We want to find the biaxial strain in the (0001) plane at which LuAl2BiO6 (R3) has a band gap of 4.11 eV, to within 0.02 eV. The calculations use HSE06@PBE in GPAW 26.7.0. The crystal structures had been relaxed beforehand, using PBE. Calculations can be done at -2.4, -1.2, 0, +1.2 and +2.4 % and at no other settings.

The first run, at 0 %, gives 4.25 eV.
The value is too high, and one run alone does not show the direction, so we add a run at -1.2 %. Result: 4.32 eV.
A linear estimate from the last two points puts the target near +2.4 %, so we run at +2.4 %, the closest setting, and get 4.02 eV.
The last two runs, joined by a straight line, point to roughly +1.3 %. We take +1.2 %, the nearest option, which gives 4.11 eV.
This lands close enough to 4.11 eV, and we stop.